This search goes through 12 crystals that contain tantalum, calculating the formation energy of each in turn with PET-OMAD-S in UPET 0.3.1, until one reaches -0.985 eV/atom within 0.040 eV/atom. From earlier calculations, each candidate has a known mean nearest-neighbour distance:

```
candidate   structure  mean nearest-neighbour distance (Å)
TiTaVC2           R3m                                2.100
TiTaGe2          Pmmm                                2.761
TaPbP2Cl         Ima2                                2.475
Hf2Ta3V3C8         Pm                                2.121
TaMoC2          P-3m1                                2.215
Zr2Ta2CN         P3m1                                2.203
ZrTaC2           Pmmm                                2.250
HfTaV2Ge2        P4mm                                2.589
TaCu           P4/mmm                                2.726
TaNbCN           R-3m                                2.181
Hf2TaC3          Immm                                2.255
TaNbP2            P-6                                2.421
```

Guiding the choice is a trend from earlier results for crystals that contain tantalum: those with a larger mean nearest-neighbour distance mostly have a higher formation energy.

Starting with HfTaV2Ge2 gives -0.560 eV/atom. Since the result exceeds the target, Hf2TaC3 follows, with a smaller mean nearest-neighbour distance of 2.255 Å, and yields -0.958 eV/atom. With a result matching -0.985 eV/atom, this crystal is the one looked for. It took two runs.